Target minimum direct gap within crystals that contain lutetium

This search goes through 14 crystals that contain lutetium, one at a time, until one shows a minimum direct gap of 2.95 eV within 0.10 eV. Method: LDA in FLEUR. Geometries come from an earlier relaxation with PBEsol. Candidates with their known mean atomic mass:

```
candidate     structure  mean atomic mass (u)
LuTlSe2            R-3m                134.32
LuNbSi2O8         I-4m2                 37.67
LuTaO4            I-4m2                 69.99
LuNiSb     half-Heusler                118.47
La5LuO9              R3                 67.57
Lu2SeO2           P-3m1                 92.18
LuF3              P-3m1                 57.99
LuNbO4         I4_1/amd                 55.31
LuYO3              P3m1                 62.37
LuOF               R-3m                 69.99
Lu2O3            P6/mmm                 79.59
LuGa2InO6         P-3m1                 52.52
RbLuSe2            R-3m                104.59
Lu2O3              R-3c                 79.59
```

Guide for the choice: in earlier results for crystals that contain lutetium, mean atomic mass and minimum direct gap mostly move in opposite directions, a higher mean atomic mass with a smaller minimum direct gap.

The first candidate is Lu2SeO2. Its minimum direct gap comes out as 2.02 eV.

That is below the target, so the next candidate should have a lower mean atomic mass: Lu2O3 (P6/mmm), whose mean atomic mass is 79.59 u. It gives 1.91 eV.

For Lu2O3 (P6/mmm) the value moved away from the target, against the rule of thumb. The mean atomic mass alone does not decide, and the search continues. Since the value is too low, LuYO3 is tried next for its lower mean atomic mass of 62.37 u. It gives 4.28 eV.

Since the value is too high, LuTaO4 is tried next for its higher mean atomic mass of 69.99 u. It gives 2.89 eV.

That matches the target of 2.95 eV within the tolerance. Search done after four runs.